This search concerns GeSn3C2 (P3m1): which pressure gives a density of 6.36 g/cm³, within 0.04 g/cm³? Each run is an r2SCAN+rVV10 calculation in the unnamed plane-wave code. Only the settings 0, 2, 4 and 6 GPa are available, so the search is limited to these values.

We start at 2 GPa and get 6.46 g/cm³. The current value is too high. From physics, pressure raises the density. That points us to 0 GPa, and the run gives 6.24 g/cm³. We end the search without a match. The neighbouring settings 0 GPa and 2 GPa bracket the target of 6.36 g/cm³, yet both miss the tolerance. 2 GPa comes closest, giving 6.46 g/cm³, and a linear estimate puts the target at about 1.1 GPa.